This search looks for the biaxial strain in the (110) plane that gives LiCl (rock salt) a band gap of 7.014 eV, to within 0.020 eV. Each run is an rSCAN calculation in GPAW 26.7.0. The possible settings are 0, +0.8, +1.6 and +2.4 %. Values between them were not calculated.

The first run, at 0 %, gives 7.231 eV. A result that is too high at an extreme setting leaves settings on one side only. The search therefore continued with +0.8 %. This run gave 7.123 eV.

The last two runs define a straight line. It meets the target at about +1.61 %. The next run is at +1.6 %, the nearest setting. The result is 7.014 eV. The value is within the tolerance of the target, so the search stopped.